The aim is to find, among 11 crystals of space group P3m1, one with a mean nearest-neighbour distance of 2.66 Å to within 0.01 Å. I compute the mean nearest-neighbour distance for one candidate at a time using r2SCAN+D3(BJ) in VASP.

Below, the candidates are listed with their mean atomic mass, which is already known.

```
candidate   mean atomic mass (u)
Ga6SbAs5                    76.2
SnPbP2                      97.0
Sn3Se4S2                    81.8
TaWSe2S2                    97.8
Al2InAsP4                   46.0
GeTeSe                      93.1
Hf2TeSe3                   120.2
TiSnSe2S2                   64.8
Al2BP3                      26.3
AlGaIn2Sb4                 101.7
HgPbSe2                    141.4
```

In earlier results for crystals of space group P3m1, candidates with a higher mean atomic mass mostly showed a larger mean nearest-neighbour distance. I choose the next candidate accordingly. HgPbSe2 is calculated first and gives 2.71 Å. The value lies above the target, so I select AlGaIn2Sb4, with a lower mean atomic mass of 101.7 u. I find 2.71 Å. The result exceeds the target. I therefore choose GeTeSe, whose mean atomic mass is lower at 93.1 u, and obtain 2.65 Å. The value agrees with 2.66 Å within the tolerance, so this crystal is the answer to the search.